This search looks for a crystal with an effective electron mass of 0.07 mₑ, within 0.01 mₑ, among 12 crystals that contain aluminium. Each candidate in turn gets an LDA calculation in the unnamed plane-wave code.

For each candidate, earlier calculations supply the minimum direct gap, shown in the table that follows.

| candidate | minimum direct gap (eV) |
|---|---|
| LuAl2BiO6 (P4/mmm) | 2.93 |
| AlIn3P4 (P-43m) | 1.23 |
| Al5As3P2 (R3m) | 2.18 |
| SrAl2SnO6 (I-42m) | 1.03 |
| ScAlGa2O6 (R3) | 4.07 |
| GaAlSb2 (Cm) | 0.40 |
| Al2AsP (P3m1) | 2.06 |
| Al2AsP (R3m) | 2.12 |
| LaLuAl2O6 (P4/mmm) | 3.63 |
| InAlN2 (P-3m1) | 1.65 |
| YSc2Al2N5 (Imm2) | 0.80 |
| ScAlGa2S6 (R3) | 1.55 |

The search draws on earlier results for crystals that contain aluminium, which show that a larger minimum direct gap mostly comes with a larger effective electron mass.

The search begins with InAlN2. Its effective electron mass comes out at 0.21 mₑ. The result lies above the target. We move to a smaller minimum direct gap and take GaAlSb2 (0.40 eV), which yields 0.07 mₑ. This crystal matches the target of 0.07 mₑ, so no further candidate is needed.